We sought the pressure at which the volume per atom of LiCd2Ge (F-43m) reaches 19.223 Å³, within 0.100 Å³, using r2SCAN calculations in VASP. The calculations are limited to 0, 1.5, 3 and 4.5 GPa.

A first calculation at 4.5 GPa yielded 18.167 Å³.

So far the result is too low. It is known that pressure lowers the volume per atom. The search therefore moves to 3 GPa. There the value is 18.542 Å³.

Drawing a straight line through the last two results gives about 0.3 GPa for the target. The closest setting available, 0 GPa, gave 19.496 Å³.

From the last two runs, a linear estimate puts the target at about 0.9 GPa. The run at the nearest setting, 1.5 GPa, yielded 18.976 Å³.

The search ends without a suitable setting. The neighbouring settings 0 GPa and 1.5 GPa bracket the target of 19.223 Å³. Both results lie outside the tolerance. The nearer result is 18.976 Å³, obtained at 1.5 GPa. Linear interpolation places the target at about 0.8 GPa.

A complete record of the runs, in the order in which they were made, is given in the table below.

```
pressure (GPa)  volume per atom (Å³)
4.5                           18.167
3                             18.542
0                             19.496
1.5                           18.976
```